The task is to find the biaxial strain in the (010) plane at which SiGe (Cc) has a volume per atom of 20.638 Å³, to within 0.050 Å³. The calculations use Tersoff in LAMMPS 22 Jul 2025. Keep in mind that runs are possible only at -3, -2, -1 and 0 %.

The starting run at 0 % comes out at 21.273 Å³.

The value so far is too high. Since stretching a crystal usually gives it more volume, the next run uses -2 %, which gives 20.652 Å³. With this, we are within the tolerance of the target, and no further runs are needed.